Matching a wanted effective hole mass within crystals of space group Cm

Which of 12 crystals of space group Cm has an effective hole mass of 2.80 mₑ, within 0.10 mₑ? The effective hole mass is calculated for one candidate at a time with SCAN in VASP. A relaxation with PBEsol preceded these calculations and fixed the structures. Earlier calculations give the band gap of each candidate:

| candidate | band gap (eV) |
|---|---|
| MgZn3Se4 | 2.06 |
| Si5Ge3 | 0.76 |
| Al4InSb5 | 1.24 |
| Al2GaIn2Sb5 | 0.50 |
| Al6PN5 | 1.13 |
| Al5SbAs3P | 0.98 |
| Ta2NbVO10 | 1.48 |
| GaInAsP | 0.42 |
| Si5Sn3 | 0.41 |
| Al5Sb2As2P | 1.07 |
| LuAlGa2O6 | 3.77 |
| TaNbAl2O8 | 4.12 |

Within crystals of space group Cm, earlier results link a larger band gap to a larger effective hole mass in most cases. This points the search to the next candidate.

Starting with Si5Sn3, we obtain an effective hole mass of 0.14 mₑ. The last value is too low. A larger band gap points to TaNbAl2O8, at 4.12 eV, which gives 2.79 mₑ. Its value matches the target of 2.80 mₑ within the tolerance, so this is the crystal the search looked for.